Tuning the ionisation energy of GaAs (wurtzite) by varying the thickness of a film with (11-20) faces

This section finds the thickness of a film with (11-20) faces that gives GaAs (wurtzite) an ionisation energy of 5.82 eV, within 0.02 eV. All runs used PBE0@PBE as implemented in GPAW 26.7.0. Structural relaxation had been done with r2SCAN before these calculations. Only 4.1, 6.1, 8.1 and 10.2 Å are available as settings for the runs.

At 8.1 Å, the result is 5.90 eV. Too high. The next run, at 6.1 Å, shows which way to go: it gives 6.08 eV.

The value moved away from the target. The next run, at 10.2 Å on the other side, gives 5.82 eV. This is within the tolerance, and the search ends.